Which of 11 crystals that contain gallium has a formation energy of -0.39 eV/atom, within 0.02 eV/atom? We calculated the formation energy for one candidate at a time with PET-OMAD-S in UPET. The mean atomic mass is already known for each candidate:

```
candidate	structure	mean atomic mass (u)
Ga7SbAs6	R3m	75.7
Ga7As3P4	Cm	59.8
Ga2CdS4	I-4	54.3
Ga2CuAgSe4	Aem2	78.3
Ga2Tl2Te3Se	Pma2	126.2
BaSrAlGa3	P3m1	76.9
ScZrGa2Ge2	Amm2	70.1
AlGa2In3As6	P31m	80.0
CaGa2Se4	I-4	70.8
ScAl2Ga4SbN8	I-4m2	38.2
Ga3In3Sb5As	Cm	103.1
```

The choice is guided by earlier results for crystals that contain gallium: in these, a higher mean atomic mass usually comes with a higher formation energy.

Starting with ScZrGa2Ge2, we obtain -0.64 eV/atom.

The value is too low, so the next candidate, Ga3In3Sb5As, has a higher mean atomic mass (103.1 u). It yields -0.11 eV/atom.

From the last two runs, a linear estimate points to a mean atomic mass of about 85.7 u. AlGa2In3As6, with 80.0 u, is closest among the rest and yields -0.25 eV/atom.

Above the target, hence a lower mean atomic mass: CaGa2Se4, with 70.8 u, gives -0.94 eV/atom.

A linear estimate from the last two points suggests a mean atomic mass near 78.1 u. The closest remaining candidate is Ga2CuAgSe4, at 78.3 u, giving -0.39 eV/atom.

That identifies the crystal sought, and no further candidates are needed.